### Finding the pressure that gives Ga4AsP3 (Amm2) a desired maximum zone-centre phonon frequency without LO shift

At which pressure does the maximum zone-centre phonon frequency without LO shift of Ga4AsP3 (Amm2) come to 378.7 cm⁻¹, within a tolerance of 2.0 cm⁻¹? To answer this, a series of r2SCAN calculations was run in the unnamed code. Calculations are available only at 0, 1.5, 3 and 6 GPa, so the answer can be given only in terms of these settings.

A first calculation at 1.5 GPa gives a value of 371.4 cm⁻¹. Since the result is too low and the direction of change is not yet known, a second run is carried out at 0 GPa, which yields 363.3 cm⁻¹. From a straight line through the last two results, the target should be reached at about 2.9 GPa, and the run at the nearest available setting, 3 GPa, yields 378.9 cm⁻¹. Since this agrees with the target of 378.7 cm⁻¹ within the tolerance, no further runs are needed.

For reference, the table that follows lists every run discussed so far, arranged in the sequence in which it was performed.

| pressure (GPa) | max. phonon at Γ, no LO shift (cm⁻¹) |
|---|---|
| 1.5 | 371.4 |
| 0 | 363.3 |
| 3 | 378.9 |